Among 11 crystals that contain bismuth, one with a band gap of 1.3 eV within 0.1 eV is sought. HSE06 calculations in VASP, one candidate at a time. Geometries come from a relaxation with PBEsol.

Mean atomic mass, already known, for each candidate:

```
candidate                  mean atomic mass (u)
CaAuBi (half-Heusler)                    148.68
AlBiO3 (cubic perovskite)                 56.79
NaBiS2 (I4_1/amd)                         74.02
Sr3BiAs (Pm-3m)                          109.35
K2CuBiI6 (Fm-3m)                         111.21
LaScAlBiO6 (R3)                           51.58
AgBiPCl (Pmn2_1)                          95.82
Cs2LiBiBr6 (P4/mmm)                       96.12
Sc2BiSb (P4/mmm)                         105.16
ScBiN2 (C2/m)                             70.49
Al5BiSb4 (R3m)                            83.09
```

In earlier results for crystals that contain bismuth, mean atomic masses and band gaps mostly move in opposite directions: a higher mean atomic mass usually means a smaller band gap. This guides the choice.

The first candidate, K2CuBiI6, gives 1.0 eV.

Since the result falls short, the next pick has a lower mean atomic mass: Sc2BiSb at 105.16 u, yielding 0.0 eV.

The result for Sc2BiSb runs against the rule of thumb, showing that more than mean atomic mass matters. The search continues. Since the target is undershot, the next candidate is NaBiS2, whose mean atomic mass is lower at 74.02 u, and it returns 1.2 eV.

Close enough to 1.3 eV, so this is the crystal sought.